**Search over biaxial strain in the (0001) plane for a set volume per atom in SiGe2Sn (R3m)**

The question is at what biaxial strain in the (0001) plane the volume per atom of SiGe2Sn (R3m) reaches 25.85 Å³, to within 0.04 Å³. It is answered by calculations with SevenNet-l3i5 in SevenNet 0.13.0. The set-up allows 0, +1, +2 and +3 % only, so any answer has to come from one of these.

At 0 % the calculation returns 25.27 Å³.

+2 % was chosen next because stretching a crystal usually gives it more volume and the last value was too low. It comes out at 25.82 Å³.

This meets the target of 25.85 Å³ to within the tolerance, and the search ends.